At which isotropic strain does the volume per atom of MgO (rock salt) reach 9.94 Å³, within 0.07 Å³? This is answered here by calculations with PBEsol in the unnamed code. The runs were limited to -2, 0, +0.5, +1, +2 and +3 %, and any answer has to be chosen from among these settings.

The search starts at -2 %, and the value there is 8.80 Å³. The value so far is too low. Since a stretched lattice has more volume per atom, the next setting to try is 0 %, which gives 9.35 Å³. A straight line through the last two runs reaches the target at about +2.15 %. The nearest available setting is +2 %, which gives 9.93 Å³. This meets the target within the tolerance, and the search stops after three runs.